Calculations with PBEsol in VASP are used to find the biaxial strain in the (0001) plane at which the in-plane stress of AlCo (R-3m) comes to -2.79 GPa, within 0.60 GPa. The available runs cover -2, -1, +1 and +2 % and nothing in between.

At +2 %, the first calculation yields 5.54 GPa. The value so far is too high. Since more stretching needs more tensile stress, the next setting to try is +1 %, which gives 2.92 GPa. The last two results, joined by a straight line, suggest about -1.2 %. At -1 %, the nearest setting on offer, the value is -3.17 GPa. The value meets the target of -2.79 GPa within the tolerance. The search is complete after three runs.